Which of 9 crystals of two elements has a minimum direct gap of 1.0 eV, within 0.1 eV? The minimum direct gap is calculated with r2SCAN+D3(BJ) in VASP 6.6.1, one candidate at a time. A separate method, PBE+D3(BJ), was used to relax the structures first.

The mean atomic mass of each candidate is known in advance, as the table shows:

```
candidate,structure,mean atomic mass (u)
InS,C2/m,73
GaSe,P6_3mc,74
InSe,C2/m,97
Sb2Te3,Pnma,125
GaS,P6_3/mmc,51
GeS2,I-42d,46
GaTe,P6_3/mmc,99
GaSe,P6_3/mmc,74
CdCl2,R-3m,61
```

In earlier results for crystals of two elements, those with a higher mean atomic mass mostly had a smaller minimum direct gap. This rule shapes which candidate comes next.

The first calculation is for CdCl2. It yields 4.2 eV. The result is too high. The next pick is Sb2Te3, with a higher mean atomic mass of 125 u. It returns 0.6 eV. This is below the target. A candidate with a lower mean atomic mass should help, and InSe has one, at 97 u. Its result is 1.4 eV. This is above the target. A candidate with a higher mean atomic mass should help, and GaTe has one, at 99 u. Its result is 1.0 eV. That result is close enough to the target of 1.0 eV. The search ends with this crystal.